Our target is a volume per atom of 19.3 Å³ for VCu3Se4 (P-43m), with a tolerance of 0.1 Å³. The setting we vary is the share of Se replaced by S, and each run uses AM05 in VASP 6.6.1. Only the settings 0, 25, 50, 75 and 100 % can be used for runs.

The search begins with a run at 0 %, which gives 21.3 Å³. With the first result too high and the first setting already at the edge of the range, there is only one direction left to search. Running 50 % next gives 20.2 Å³.

The linear estimate from the last two runs is about 91 %, so the next run is at 100 %, the nearest available setting. It gives 19.1 Å³. The target lies between the results at 50 % and 100 %, so the next run is at 75 %, between the two. It gives 19.6 Å³. At this point the search has run out of settings to try. The results for 75 % and 100 %, which sit next to each other, lie on either side of 19.3 Å³, but both fall outside the tolerance. We report 100 % as the closest, with 19.1 Å³, and note that linear interpolation would place the target near 90 %.